Which of 15 crystals of space group P-4m2 has a maximum zone-centre phonon frequency without LO shift of 328 cm⁻¹, within 10 cm⁻¹? Candidates are calculated one after another with PET-OMAD-S, run in UPET 0.3.1. For guidance, the already known mean atomic mass of every candidate is tabulated below.

| candidate | mean atomic mass (u) |
|---|---|
| LuZnAlC2 | 58.27 |
| Zn2SeS | 60.45 |
| Mg2TeS | 52.07 |
| HfTiSe4 | 90.37 |
| Ga3AlAs4 | 66.98 |
| SnPbC2 | 87.48 |
| Cd4Te3Se | 113.93 |
| In6SbAs2P3 | 87.79 |
| Zr2Al3Sn3 | 77.44 |
| Zn4Se3S | 66.31 |
| CuInS2 | 60.62 |
| Si3Ge | 39.22 |
| LaNbO4 | 49.30 |
| AlGa3Sb4 | 90.40 |
| Ca3LaGe8 | 70.02 |

Previous results for crystals of space group P-4m2 indicate that a higher mean atomic mass mostly comes with a lower maximum zone-centre phonon frequency without LO shift. Candidates were chosen with this in mind. Cd4Te3Se is calculated first. Its maximum zone-centre phonon frequency without LO shift comes out as 169 cm⁻¹. Too low. Next comes AlGa3Sb4, whose mean atomic mass is lower (90.40 u). Result: 326 cm⁻¹. The crystal sought has been found.